We search for the share of Pt replaced by Cu that brings the density of states near the Fermi level of Pt (fcc) to 0.588 states/eV per atom ± 0.090 states/eV per atom, using PBEsol in VASP. No settings other than 0, 25, 75 and 100 % can be run.

The first run, at 25 %, gives 0.847 states/eV per atom. The result is above the target. A run at 0 % shows which way to move, giving 1.494 states/eV per atom. That step moved away from the target. On the other side, 75 % gives 0.415 states/eV per atom. No available setting reaches the target of 0.588 states/eV per atom within the tolerance. The target lies between the results at the neighbouring settings 25 % and 75 %, but neither is close enough. The closest is 75 %, with 0.415 states/eV per atom. A straight line between the two results reaches 0.588 states/eV per atom at about 55 %.